Which of 13 crystals that contain oxygen has an elastic constant C12 of 121.90 GPa, within 5.00 GPa? The elastic constant C12 is calculated with SevenNet-0 in SevenNet, one candidate at a time.

Earlier calculations give the volume per atom of each candidate:

| candidate | volume per atom (Å³) |
|---|---|
| In3AsO6 (R3) | 13.325 |
| BaCaRu2O6 (P4/mmm) | 12.761 |
| YTaSi2O8 (I-4) | 10.212 |
| Sb2SeO2 (I4/mmm) | 17.287 |
| AlInO3 (R-3c) | 10.330 |
| Sr3ZrRuO7 (I4mm) | 14.640 |
| Sc2FeRuO6 (R3) | 11.353 |
| Mg2SiGeO6 (R3) | 9.587 |
| NbO2 (rutile) | 12.218 |
| LaCuO3 (cubic perovskite) | 11.614 |
| GeO2 (rutile) | 9.748 |
| LiInIr4O8 (F-43m) | 12.498 |
| MoSnPbO6 (P312) | 15.135 |

The choice of candidate rests on a trend from earlier results for crystals that contain oxygen. Those with a larger volume per atom mostly show a lower elastic constant C12.

We start with NbO2 and obtain 246.60 GPa. The result is too high. With a larger volume per atom of 17.287 Å³, Sb2SeO2 is next and gives 80.28 GPa. A straight line through the last two results puts the target at a volume per atom of about 16.019 Å³. Of the remaining candidates, MoSnPbO6 comes nearest, at 15.135 Å³, and gives 94.94 GPa. The result is too low. With a smaller volume per atom of 13.325 Å³, In3AsO6 is next and gives 121.55 GPa. Its value matches the target of 121.90 GPa within the tolerance, so this is the crystal we were looking for.